The goal is the biaxial strain in its plane at which MoTeS (single layer) has a band gap of 1.527 eV, to within 0.030 eV. Each run uses HSE06@PBE in GPAW. Before these calculations, each structure was relaxed with PBEsol. The available settings are -1.5, 0, +1.5 and +3 %. No others can be computed.

A first calculation at 0 % gives 1.735 eV.
That is too high. One run does not show which way to go, so we try +3 %. This gives 1.206 eV.
By a linear estimate, the target lies at about +1.2 %. The closest available setting is +1.5 %, and it gives 1.506 eV.
That is within the tolerance, so no further run is needed. Total: three runs.